### Search over share of Ti replaced by Hf for a given lattice parameter a of TiN (WC type)

The runs below seek the share of Ti replaced by Hf at which TiN (WC type) has a lattice parameter a of 2.887 Å, within 0.010 Å. All of them were carried out with SevenNet-0 in SevenNet 0.13.0. Runs can be carried out at 0, 33.3, 66.7 and 100 % and at no other settings.

The first run, at 33.3 %, gives 2.955 Å.

The result is too high, but one run cannot show which way the setting should change, so the next calculation is done at 100 %. It gives 3.099 Å.

From a straight line through the previous two points, the target should lie at about 2 %. The run at 0 %, the closest setting available, returns 2.891 Å.

With this the search was complete, since the result is within the tolerance.